For Al (P6_3/mmc), the biaxial strain in the (0001) plane is varied until the volume per atom comes within 0.02 Å³ of 16.74 Å³. All runs use MS2 in GPAW 26.7.0. Runs are available only at 0, +0.75, +1.5 and +2.25 %.

The search starts at 0 %. The result there is 16.32 Å³. The value so far is too low. It is known that stretching a crystal usually gives it more volume. The next setting is therefore +1.5 %. It gives 16.58 Å³. The next setting comes from a straight line through the last two runs, which gives about +2.42 %. The nearest available choice is +2.25 %. The run there gives 16.75 Å³. This lies close enough to the target of 16.74 Å³. The search stops after three runs.